It is to be determined at which thickness of a film with (100) faces the minimum direct gap of MgGa2SiN4 (I-42m) is 0.816 eV, with a tolerance of 0.040 eV. HSE06 calculations in the unnamed code are used for this. The crystal structures had been relaxed with r2SCAN before these calculations were made. For this question, results can be obtained at 4.5, 6.8, 9.1 and 11.4 Å only.

A first run was made at 4.5 Å, giving 0.304 eV.

As the value from the first run, made at the edge of the available settings, was too low, only settings on one side are left to be considered. The run with 9.1 Å gives 0.989 eV.

As the target is enclosed by the runs at 4.5 Å and 9.1 Å, the setting 6.8 Å between them was chosen. It gave 0.802 eV.

As the target is reached within the tolerance, the search is stopped. Three runs were made in all.